Searching aluminium-doped crystals for a target substitution energy

Which of 11 aluminium-doped crystals has a substitution energy of 0.906 eV, within 0.090 eV? You calculate the substitution energy for one candidate at a time with PBEsol in GPAW.

The following table shows, for each candidate, the change in volume per atom that earlier calculations report.

| candidate | crystal structure | defect | change in volume (%) |
|---|---|---|---|
| Si7Ge | I-42m | Al-doped, cell of 32 atoms | 0.8 |
| SiGe2C | P3m1 | Al-doped, cell of 36 atoms | -0.1 |
| HfSiC2 | R3m | Al-doped, cell of 48 atoms | 0.4 |
| Si3Sn | P-4m2 | Al-doped, cell of 32 atoms | -1.1 |
| TaSiC2 | P3m1 | Al-doped, cell of 36 atoms | 0.8 |
| SiGe2 | P3m1 | Al-doped, +4.5% biaxial strain in the (0001) plane, cell of 24 atoms | 0.4 |
| SiGeSn2 | P3m1 | Al-doped, cell of 32 atoms | 0.0 |
| Ge7Sn | P3m1 | Al-doped, cell of 32 atoms | -1.6 |
| SiGe7 | Cmm2 | Al-doped, −1% biaxial strain in the (110) plane, cell of 32 atoms | 0.2 |
| CoSi2 | R-3m | Al-doped, −2.25% biaxial strain in the (111) plane, cell of 24 atoms | 2.4 |
| Co4Si3Ge | R3 | Al-doped, cell of 32 atoms | 2.2 |

We pick candidates with a simple rule that holds for aluminium-doped crystals: a larger change in volume per atom usually comes with a higher substitution energy.

First you compute Al-doped Co4Si3Ge and get 2.238 eV. Since the value exceeds the target, Al-doped Si7Ge comes next, with a smaller change in volume per atom of 0.8 %. It gives 0.915 eV. The value is close enough to 0.906 eV, so this crystal is the answer.